The goal is a strain normal to the plane of 0.70 %, within 0.10 %, for Ca5As3H (P6_3/mcm). The setting to adjust is the biaxial strain in the (0001) plane, and each run uses PBEsol in VASP 6.6.1. Keep in mind that calculations are possible at -2, -1, +1 and +2 % only.

A first calculation at +1 % yields -0.60 %. So far the result is too low, and it is known that a crystal that is stretched in a plane usually gets thinner across it. The search therefore continues with -2 % and obtains 1.36 %. From a linear estimate based on the last two runs, the target lies near -1.0 %. The closest setting we can use is -1 %, giving 0.65 %. This result lies within the tolerance, and the search ends here.